## Tuning the density of ZrVSe2S2 (Pm) through the strain along [001] under uniaxial stress

To find the strain along [001] under uniaxial stress that brings the density of ZrVSe2S2 (Pm) to 4.97 g/cm³ within 0.01 g/cm³, a series of PBE+D3(BJ) calculations was run in VASP 6.6.1. Calculations are, however, available only at -1, 0, +1 and +2 %, so the answer must be drawn from these settings alone.

A first calculation at 0 % produces 5.00 g/cm³. Because stretching a crystal usually lowers its density, a value that is too high indicates which side of the range to explore. The next run, at +2 %, yields 4.94 g/cm³. A straight line through the last two runs reaches the target at about +1.0 %. The nearest available setting is +1 %, which gives 4.97 g/cm³. With the target met to within the tolerance, nothing further is required.